**Selection of a crystal with a given minimum direct gap from crystals that contain silver**

Objective: identify which of 8 crystals that contain silver has a minimum direct gap of 1.24 eV, within 0.04 eV. The minimum direct gap is calculated for one candidate at a time with revTPSS in VASP 6.6.1. The crystal structures were relaxed beforehand with HSE06. Known values of mean atomic mass for all candidates:

| candidate | mean atomic mass (u) |
|---|---|
| MgInAgSe3 (Cm) | 81 |
| LaAlAg2O4 (C2/m) | 56 |
| Ag2GeS3 (Cmc2_1) | 64 |
| CuAgHgSiS4 (I-4) | 66 |
| Ag2SiSe3 (Cmc2_1) | 80 |
| MgCuAgSiS4 (I-4) | 44 |
| ZnCuAgSiS4 (I-4) | 49 |
| Ba2AgSbO6 (I4/m) | 60 |

The choice is guided by earlier results for crystals that contain silver: in these, the minimum direct gap is mostly smaller where the mean atomic mass is higher.

For Ag2SiSe3, the first crystal calculated, the minimum direct gap comes out as 1.01 eV. The value is too low. CuAgHgSiS4, with its lower mean atomic mass of 66 u, is calculated next and yields 0.49 eV. For CuAgHgSiS4, the deviation from the target increased, against the expected tendency. This shows that mean atomic mass is not the only factor. The search proceeds. To raise the result, MgCuAgSiS4 is chosen, whose mean atomic mass is lower (44 u). Its value is 1.60 eV. The two most recent results, on a straight line, reach the target at a mean atomic mass of approximately 51 u. Calculated next: ZnCuAgSiS4 (49 u), with 1.24 eV. The value lies within the tolerance around the target of 1.24 eV, so this crystal is the one sought.